**Identifying a candidate with the required density among crystals of space group P3m1**

Among 10 crystals of space group P3m1, one is sought whose density equals 4.6 g/cm³ to within 0.1 g/cm³. Calculations with SevenNet-0+D3(BJ) in SevenNet are made for a single candidate at a time.

The mean atomic mass is already known for every candidate and is listed below.

```
candidate  mean atomic mass (u)
ScGaN2                    35.67
Mo2TeSe3                  92.74
Mg2ZnCdS4                 44.33
GaTlSeS                   96.28
Al2AsP                    39.96
In2TeSe                  109.05
YGa3N4                    44.26
HgCdSe2                  117.74
LaLuY2O6                  58.77
AlGa5N6                   38.30
```

Among crystals of space group P3m1, a higher mean atomic mass has mostly gone with a higher density in earlier results. This trend is used to choose which candidate to try. Starting with In2TeSe gives a density of 5.6 g/cm³. This is too high, so a crystal with a lower mean atomic mass comes next: GaTlSeS, whose mean atomic mass is 96.28 u. It gives 6.3 g/cm³. With GaTlSeS the value drifted away from the target instead of approaching it. This indicates that the mean atomic mass is not the whole story, and the search continues. With the value above the target, a candidate with a lower mean atomic mass is needed, and LaLuY2O6 (58.77 u) gives 7.0 g/cm³. LaLuY2O6 does not follow the expected trend: its result is further from the target. The mean atomic mass alone is therefore not a reliable guide, and the search carries on. Since the result is above the target, ScGaN2 is chosen next for its lower mean atomic mass of 35.67 u. Its result is 4.6 g/cm³. That matches the target of 4.6 g/cm³ to within tolerance, so this crystal is the one sought, found after four runs.